### Determination of the biaxial strain in the (001) plane at which SrO (rock salt) attains a target mean nearest-neighbour distance

The question addressed was at which biaxial strain in the (001) plane the mean nearest-neighbour distance of SrO (rock salt) attains 2.5234 Å, within 0.0040 Å. It was answered by rigid-ion Morse calculations performed with LAMMPS 22 Jul 2025. The accessible settings are restricted to -3, -2, -1 and 0 %, and no runs are possible at any other value.

The starting point was 0 %, for which 2.5726 Å was found. A value that is too high has been obtained up to this point. Since stretching a crystal usually moves its atoms apart, the setting -2 % is selected next, and the result is 2.5212 Å. This lies within the tolerance, and the search is ended.